Runs with PBEsol in the unnamed plane-wave code were used to locate the biaxial strain in the (100) plane at which the maximum zone-centre phonon frequency without LO shift of La4TeSO4 (Cmmm) equals 531.68 cm⁻¹ to within 1.00 cm⁻¹. Runs are restricted to the following settings: -0.8, 0, +0.8 and +1.6 %.

The first run, at +0.8 %, gives 528.48 cm⁻¹. That is too low, and one run does not show which way to go, so the second run is at +1.6 %. It gives 528.19 cm⁻¹. This step took the value away from the target, so the next setting is -0.8 %, in the other direction. It gives 541.19 cm⁻¹. The target lies between the results at -0.8 % and +0.8 %, so the next run is at 0 %, between the two. It gives 534.77 cm⁻¹. Settings 0 % and +0.8 % are neighbours, and their results enclose 531.68 cm⁻¹. Neither is close enough. The nearest result is 534.77 cm⁻¹, from 0 %. Drawing a straight line between the two, the target would be reached near +0.39 %.